Finding the share of Pb replaced by Sn at which Pb6TeSe2S3 (C2/m) reaches a target density

We determine at what share of Pb replaced by Sn the density of Pb6TeSe2S3 (C2/m) comes to 6.23 g/cm³ within a tolerance of 0.10 g/cm³. The calculations are carried out with PBEsol in VASP. Within the present set of calculations, the setting can take only the values 0, 33.3, 66.7, 83.3 and 100 %, and values in between are not accessible.

The first run, at 33.3 %, gives 7.34 g/cm³. The first value is above the target, and to learn which direction to take, we perform a second run at 83.3 %, where the result is 6.29 g/cm³. After two runs, the setting 83.3 % gives 6.29 g/cm³ and so meets the target of 6.23 g/cm³.